At which strain along [111] under uniaxial stress does BP (zinc blende) reach a volume per atom of 11.66 Å³, within 0.02 Å³? Runs with r2SCAN in the unnamed code answer this. Only -1.5, 0, +1.5 and +3 % are open for calculation.

The first calculation, at +3 %, returns 11.97 Å³. As stretching a crystal usually gives it more volume, a value that is too high calls for a step toward +1.5 %. That run gives 11.82 Å³. Drawing a line through the last two results gives about −0.1 %. At 0 % the result is 11.67 Å³. Close enough to the target of 11.66 Å³. Search finished.